For WMoSe2S2 (P3m1), the question is which biaxial strain in the (0001) plane yields a minimum direct gap of 1.57 eV within 0.01 eV. Calculations with optB88-vdW, carried out in VASP 6.6.1, provide the answer. Structural relaxation had been carried out beforehand with PBE+D3(BJ), and these structures were used without change. Calculations are available only at the following settings: -1, -0.5, 0, +0.5 and +1 %.

We begin at 0 %, where the calculation yields 1.46 eV. Being below the target, this result calls for a second run to fix the direction. At +1 %, the value is 1.36 eV. From a linear estimate based on the last two runs, the target should lie near -1.10 %. A run at the nearest available setting, -1 %, gives 1.57 eV. This meets the target of 1.57 eV within the tolerance, which concludes the search after three runs.

The table below lists every run described above, in the order in which it was carried out.

```
strain (%)  minimum direct gap (eV)
0                              1.46
1                              1.36
-1                             1.57
```